Which of 12 films with (100) faces has an ionisation energy of 5.11 eV, within 0.10 eV? To find out, we run r2SCAN calculations in the unnamed code, one candidate per run. So we start from what earlier calculations give for the band gap of each candidate:

\begin{tabular}{lrrr}
\hline
candidate & crystal structure & film & band gap (eV) \\
\hline
Ba6Sr5Pb4S15(100) & – & 11 Å, Pb at the surface & 1.467 \\
KAg2AsO4(100) & I-42m & 14.7 Å & 0.920 \\
YTaO4(100) & P2\_1 & 10.2 Å & 3.499 \\
LaClO(100) & P4/nmm & 10.3 Å & 4.521 \\
CuSbS2(100) & Pnma & 15.0 Å & 0.290 \\
TiO2(100) & P2\_1/c & 14.1 Å & 2.707 \\
Ca2SnO4(100) & Pbam & 8.6 Å & 2.122 \\
AlGa2N3(100) & Imm2 & 6.3 Å & 2.305 \\
ZrO2(100) & P4\_2/nmc & 21.7 Å & 4.034 \\
Si5C(100) & I-4m2 & 3.6 Å, H-capped & 1.168 \\
SrCaSb(100) & I4/mmm & 4.8 Å & 0.413 \\
Mg2SbN3(100) & Cmc2\_1 & 10.3 Å & 1.989 \\
\hline
\end{tabular}

We can lean on earlier results here. For films with (100) faces, a larger band gap mostly comes with a higher ionisation energy.

The first candidate is ZrO2(100), and it gives 6.03 eV.

The value is too high. A crystal with a smaller band gap is taken next, TiO2(100) (2.707 eV), and gives 7.92 eV.

So TiO2(100) is a step the wrong way, which tells us there's more to this than the band gap. Since the value lies above the target, I choose a crystal with a smaller band gap. This is CuSbS2(100) (0.290 eV), which gives 5.10 eV.

That matches 5.11 eV, so the search ends here after three runs.